Finding a crystal with a given band gap among crystals that contain lutetium

We now ask which of 11 crystals that contain lutetium has a band gap of 4.726 eV, within 0.200 eV, calculating the band gap for one candidate at a time with PBEsol in SIESTA. Earlier calculations provide the mean nearest-neighbour distance for each of the candidates, and we collect these values in the table that follows.

```
candidate             mean nearest-neighbour distance (Å)
LuTe (NiAs type)                                   3.0014
Ba2LuSbO6 (Fm-3m)                                  2.2225
LuAg2 (I4/mmm)                                     2.9434
LuAgO2 (R-3m)                                      2.1038
Lu2ScGaS6 (P-6m2)                                  2.4964
LuScPCl (R3m)                                      2.6246
LuAgSe2 (P2_12_12_1)                               2.6914
LiLuF4 (P2/c)                                      1.9798
LuTa2AlSe8 (Cm)                                    2.4503
LuWO4 (Cmmm)                                       1.9935
LuTe (zinc blende)                                 2.8726
```

Earlier results for crystals that contain lutetium show that those with a larger mean nearest-neighbour distance mostly have a smaller band gap, and this guides our choice among the candidates.

1. Beginning with LuAg2, we find a band gap of 0.000 eV.
2. Since the value is too low, the search turns to a smaller mean nearest-neighbour distance, choosing LuWO4 (1.9935 Å). It gives 0.000 eV.
3. To raise the result, a candidate with a smaller mean nearest-neighbour distance is selected: LiLuF4 (1.9798 Å), giving 6.933 eV.

So the search comes to an end without finding the crystal. If the guiding rule holds, its mean nearest-neighbour distance ought to lie between 1.9798 Å and 1.9935 Å, and the results gathered so far agree with that, but no candidate we have not yet tried has a mean nearest-neighbour distance in this range. The closest value we obtained was 6.933 eV, for LiLuF4.